Search among crystals of space group P-4m2 that contain nitrogen for a given band gap

Among 8 crystals of space group P-4m2 that contain nitrogen, the search looks for a band gap of 2.67 eV, within 0.06 eV. Each candidate is calculated in turn with PBE0 in VASP 6.6.1. Before these calculations, each structure was relaxed with PBEsol.

The table gives the known mean atomic mass for every candidate.

\begin{tabular}{lr}
\hline
candidate & mean atomic mass (u) \\
\hline
YGaN2 & 47 \\
ScAlN2 & 25 \\
Ga3InN4 & 48 \\
NaTiCuN2 & 32 \\
KTiCuN2 & 36 \\
GaAlN2 & 31 \\
RbTiCuN2 & 45 \\
ScInN2 & 47 \\
\hline
\end{tabular}

The choice is guided by earlier results for crystals of space group P-4m2 that contain nitrogen: where the mean atomic mass is higher, the band gap is mostly smaller. The first candidate is KTiCuN2. Its band gap comes out at 2.79 eV. That is too high, so a crystal with a higher mean atomic mass is next: RbTiCuN2, at 45 u. It gives 2.64 eV. This is the crystal that was sought, and the search ends.